For Si6GeSn (P-42m), the pressure is sought at which the density equals 3.62 g/cm³, with a tolerance of 0.01 g/cm³. The values are obtained from calculations with PBEsol in GPAW 26.7.0. Calculations can be performed only at the following settings: 0, 1.5, 3 and 6 GPa.

A first calculation is carried out at 0 GPa and returns 3.40 g/cm³. It is known that pressure raises the density. As the value at this stage is too low, the search proceeds to 1.5 GPa, which gives 3.46 g/cm³. Drawing a straight line through the two most recent runs gives an estimate of about 5.5 GPa. Of the available settings, 6 GPa lies nearest, and the run there gives 3.62 g/cm³. The run at 6 GPa, giving 3.62 g/cm³, satisfies the target of 3.62 g/cm³ after three runs.

The runs described above are listed in the following table in the order in which they were carried out.

| pressure (GPa) | density (g/cm³) |
|---|---|
| 0 | 3.40 |
| 1.5 | 3.46 |
| 6 | 3.62 |